## Selecting among crystals that contain copper by bulk modulus

Among 13 crystals that contain copper, we searched for one with a bulk modulus of 103.22 GPa, within 2.00 GPa, calculating the bulk modulus with PET-MAD-S 1.6 in UPET 0.3.1 for one candidate at a time.

Values of the formation energy from earlier calculations were available for all candidates and are given below.

```json
[
  {"candidate": "TiCu2HgTe4", "structure": "I-42m", "formation energy (eV/atom)": -0.3230},
  {"candidate": "CuBiN2", "structure": "I-42d", "formation energy (eV/atom)": 0.8278},
  {"candidate": "CdCu2SnSe2S2", "structure": "Amm2", "formation energy (eV/atom)": -0.5006},
  {"candidate": "CuAu2Sn", "structure": "P2_1/m", "formation energy (eV/atom)": 0.0107},
  {"candidate": "AlCuAg2", "structure": "I-4m2", "formation energy (eV/atom)": -0.0062},
  {"candidate": "CuAg2Sn", "structure": "Pmm2", "formation energy (eV/atom)": 0.0920},
  {"candidate": "MgCu3SeS3", "structure": "Pm", "formation energy (eV/atom)": -0.5294},
  {"candidate": "ZnCu2PbSe2S2", "structure": "Fmm2", "formation energy (eV/atom)": -0.4480},
  {"candidate": "Al8Cu3Ru", "structure": "C222", "formation energy (eV/atom)": -0.2382},
  {"candidate": "CdCu2GeS4", "structure": "Aem2", "formation energy (eV/atom)": -0.5253},
  {"candidate": "Ga2CuAsS2", "structure": "I-4m2", "formation energy (eV/atom)": -0.6020},
  {"candidate": "CuAuSn2", "structure": "Pnnm", "formation energy (eV/atom)": -0.0563},
  {"candidate": "CuAuGe2", "structure": "P-3m1", "formation energy (eV/atom)": 0.1120}
]
```

Among crystals that contain copper, a higher formation energy had mostly gone with a higher bulk modulus in earlier results, and this was used to select the next candidate.

For CuAuSn2, calculated first, the bulk modulus came out as 82.03 GPa.

To raise the result, we selected CuAg2Sn, whose formation energy of 0.0920 eV/atom was higher, and obtained 90.59 GPa.

The value lay below the target, and the search moved to a higher formation energy. The candidate CuAuGe2, with a formation energy of 0.1120 eV/atom, gave 102.95 GPa.

This crystal was therefore identified as the one sought, and the search ended after three runs.